We want the pressure at which YScO3 (R-3c) has a lattice parameter a of 5.718 Å, to within 0.002 Å, and we find it with MACE-MPA-0 calculations in MACE 0.3.16. The choice is limited to the settings that can actually be calculated, namely 0, 2.5, 5 and 10 GPa.

The search opens at 0 GPa, with a result of 5.743 Å.

The value so far is too high. Since pressure usually shortens the lattice parameters, the next setting to try is 2.5 GPa, which gives 5.730 Å.

A linear estimate from the last two runs points to about 4.8 GPa. The nearest setting we can use is 5 GPa, and it gives 5.718 Å.

This is close enough to the target of 5.718 Å, and the search stops.